# CdSe (zinc blende): adjusting pressure to reach a prescribed lattice parameter a

The question addressed is which pressure brings the lattice parameter a of CdSe (zinc blende) to 5.9852 Å, within 0.0070 Å. Answers are obtained from PBEsol calculations carried out in VASP. Within this study, a crystal can be evaluated at 0, 1.5, 3 and 4.5 GPa only.

The first run, at 0 GPa, gives 6.0901 Å. So far the value is too high. It is known that pressure usually shortens the lattice parameters. The search therefore moves to 3 GPa, and the result is 5.9881 Å. This is within the tolerance around the target, and no further runs are needed. The search required two runs in total.